Among 10 crystals of space group P-3m1 that contain oxygen, a crystal is sought whose mean nearest-neighbour distance equals 1.73 Å to within 0.04 Å. Candidates are calculated one after the other with MACE-MPA-0+D3(BJ) in MACE 0.3.16. The following table gives the mean atomic mass of every candidate, which is known in advance.

| candidate | mean atomic mass (u) |
|---|---|
| SnSiO4 | 35.13 |
| Sr3SeO2 | 62.30 |
| Sr3SO2 | 54.49 |
| HfSiO4 | 45.10 |
| ZnAl2GeO6 | 28.80 |
| AlGaIn2O6 | 42.23 |
| MgH2O2 | 11.66 |
| Sr3TeO2 | 70.41 |
| CsNaSeO4 | 42.70 |
| BaHfAs2O8 | 49.47 |

Earlier results for crystals of space group P-3m1 that contain oxygen show that those with a higher mean atomic mass mostly have a larger mean nearest-neighbour distance. This guides the choice of candidates. The first candidate is BaHfAs2O8, whose mean nearest-neighbour distance comes out as 1.83 Å. With the value too high, CsNaSeO4 is chosen next for its lower mean atomic mass of 42.70 u. Its result is 1.97 Å. Contrary to expectation from the rule of thumb, the result for CsNaSeO4 moved away from the target. The mean atomic mass is thus only a partial guide, and the search goes on. Since the value is too high, a candidate with a lower mean atomic mass follows, namely SnSiO4 with 35.13 u. The calculation gives 1.74 Å. The result matches the target of 1.73 Å, so this is the crystal that was looked for.